The question here is which of 9 crystals of space group P6_3/mmc has a Young's modulus of 58.65 GPa, within 5.00 GPa. The Young's modulus was calculated with MACE-MPA-0 in MACE 0.3.16, for one candidate at a time.

Earlier calculations give the volume per atom of every candidate. These values are collected in the table below.

```
candidate    volume per atom (Å³)
In2Cu2O5                     13.2
LuTaN2                       11.5
Sr4Au3PtAs4                  25.0
GaRu2                        14.1
Zn4Ga2O7                     11.7
ZrAlNi2                      14.7
YAlCo3Si                     14.1
GdScIn                       26.5
GaCuS2                       19.6
```

For crystals of space group P6_3/mmc, earlier results indicate that the Young's modulus is mostly lower where the volume per atom is larger. The choice of candidates follows this trend.

We started with Zn4Ga2O7, which gives 123.92 GPa. The value lies above the target. A crystal with a larger volume per atom is therefore next: GaRu2, whose volume per atom is 14.1 Å³. It gives 116.27 GPa. Too high a value calls for a larger volume per atom. The next candidate is ZrAlNi2, at 14.7 Å³, and it gives 182.22 GPa. Here the rule of thumb does not hold: ZrAlNi2 moves the result away from the target. Other factors besides the volume per atom evidently matter, and the search continues. Since the result is too high, we moved to a larger volume per atom and calculated GaCuS2 (19.6 Å³), obtaining 57.74 GPa. This crystal satisfies the target of 58.65 GPa, which ends the search.